The question for this entry: which of 16 films that contain magnesium has a surface energy of 0.73 J/m², within 0.06 J/m²? We calculate the surface energy with MACE-MPA-0+D3(BJ) in MACE, one candidate at a time.

Earlier calculations give the mean nearest-neighbour distance for each candidate, as listed below.

```
candidate           crystal structure    film  mean nearest-neighbour distance (Å)
MgSnO2(100)                    P4/nmm   6.2 Å                                 2.03
MgTiN2(001)                      Pnma  10.7 Å                                 1.95
MgGeN2(100)                    Pna2_1   5.5 Å                                 1.85
MgPbO3(11-20)                     R3c  10.8 Å                                 2.07
MgZnPI(11-20)                    P3m1   4.3 Å                                 2.38
CaMgO4(001)                    P2_1/c  10.3 Å                                 1.73
MgS2(11-20)                      R-3m   3.9 Å                                 2.24
MgZnTe2(11-20)                    R3m   4.4 Å                                 2.63
MgZn3O4(11-20)                   P3m1   4.9 Å                                 1.93
MgCd4Te2Se3(11-20)                R3m   8.8 Å                                 2.65
MgHgO2(11-20)                    P3m1   6.7 Å                                 2.01
Mg2ZnCdO4(11-20)                  R3m   4.7 Å                                 1.97
Mg2CdSeS2(100)                 Cmc2_1  12.3 Å                                 2.44
MgS(10-10)                     P6_3mc  10.5 Å                                 2.37
MgBeO2(11-20)                    P3m1   4.5 Å                                 1.67
MgCdSeS(11-20)                   P3m1   4.2 Å                                 2.44
```

For films that contain magnesium, earlier results show a surface energy that is mostly lower where the mean nearest-neighbour distance is larger. We let this guide which candidate to try. First up is CaMgO4(001), with a result of 0.87 J/m². Too high. The next candidate is MgGeN2(100), with a larger mean nearest-neighbour distance of 1.85 Å, and it gives 1.99 J/m². The value for MgGeN2(100) moved the wrong way, which shows that the mean nearest-neighbour distance is not the whole story. We keep going. To bring the value down we choose a larger mean nearest-neighbour distance: Mg2CdSeS2(100) has 2.44 Å and gives 0.71 J/m². That is close enough to 0.73 J/m², and this crystal is the one we were after.